Finding the strain along [001] under uniaxial stress that gives AlGa3O6 (Cm) a target volume per atom

At what strain along [001] under uniaxial stress does the volume per atom of AlGa3O6 (Cm) come to 11.105 Å³, within 0.008 Å³? To find out, we ran GFN1-xTB calculations in tblite 0.8.0 at several settings. Only the settings -1, 0, +1 and +2 % are available for runs, so the search is limited to these.

At 0 %, the first calculation yields 11.055 Å³. Our current value is too low. Physics points the way here: stretching a crystal usually gives it more volume. Following that, we moved to +1 % and obtained 11.108 Å³.

The result is within the tolerance, which completes the search after two runs. By interpolation between the runs, exactly 11.105 Å³ corresponds to about +0.94 %.